For MgZn2BeS4 (R3m), the strain along [1-100] under uniaxial stress is adjusted until the volume per atom comes to 18.915 Å³, within 0.020 Å³. The volume per atom is calculated with PET-MAD-S 1.6 in UPET. Runs are available only at -2.4, -1.2, 0, +1.2 and +2.4 %.

Run one is at 0 % and gives 19.021 Å³.

So far the result is too high. Because stretching a crystal usually gives it more volume, the search moved to -2.4 %. That run gave 18.820 Å³.

A linear estimate from the last two runs puts the target near -1.3 %. The closest setting is -1.2 %, which gives 18.918 Å³.

No further runs are needed. The tolerance is met.